This section looks for the biaxial strain in the (110) plane at which the mean nearest-neighbour distance of SrCu2O2 (I4_1/amd) is 1.994 Å, within 0.002 Å. All runs use PET-OMat-S in UPET. The accessible settings are limited to -2, -1, 0, +1 and +2 %, and no intermediate values can be run.

The search starts at -2 %, which gives 1.955 Å. So far the result is too low, and stretching a crystal usually moves its atoms apart. This points to -1 % as the next setting, which yields 1.965 Å. From a linear estimate through the last two runs, the target lies near +1.9 %. The run at +2 %, the closest available, gives 1.993 Å. That result lies within the tolerance, so the search stops here after three runs.

All runs described above are listed below in the order in which they were made.

| strain (%) | mean nearest-neighbour distance (Å) |
|---|---|
| -2 | 1.955 |
| -1 | 1.965 |
| 2 | 1.993 |